### Searching crystals that contain lanthanum for a wanted effective electron mass

The aim is to find, among 11 crystals that contain lanthanum, one with an effective electron mass of 0.49 mₑ, within 0.03 mₑ. We calculate the effective electron mass for one candidate at a time with LDA in VASP 6.6.1.

Earlier calculations give the band gap of each candidate, listed below.

| candidate | band gap (eV) |
|---|---|
| KLaSn2O6 (P4/mmm) | 1.761 |
| La2ScAlO6 (P-6m2) | 3.141 |
| NaLaSn2O6 (Fm-3m) | 1.937 |
| La2ScGaO6 (P4/mmm) | 2.810 |
| LaYTa2O8 (C2) | 3.978 |
| KLaHf2O6 (P4/mmm) | 3.399 |
| LaInO3 (P3m1) | 1.626 |
| LaAlO3 (cubic perovskite) | 3.481 |
| LaYO3 (Cm) | 3.210 |
| CsLaO2 (P4mm) | 1.166 |
| LaYAl2O6 (P4/mmm) | 3.108 |

Since earlier results for crystals that contain lanthanum show a larger band gap mostly going with a larger effective electron mass, the search follows that pattern when choosing candidates. First up is KLaHf2O6. Its effective electron mass comes out at 0.54 mₑ. Since that is too high, we pick LaYO3, whose band gap is smaller at 3.210 eV. Its result is 1.08 mₑ. With LaYO3, the result moved away from the target instead of toward it. The band gap isn't all that counts, so we go on with the search. Since that is too high, we pick KLaSn2O6, whose band gap is smaller at 1.761 eV. Its result is 0.23 mₑ. Drawing a straight line through the last two points, the target should sit near a band gap of 2.204 eV. NaLaSn2O6 is nearest among those left, with 1.937 eV, and comes out at 0.24 mₑ. That is too low, so next comes a crystal with a larger band gap: LaYAl2O6, at 3.108 eV. It gives 0.48 mₑ. That matches the target of 0.49 mₑ, so the search ends here.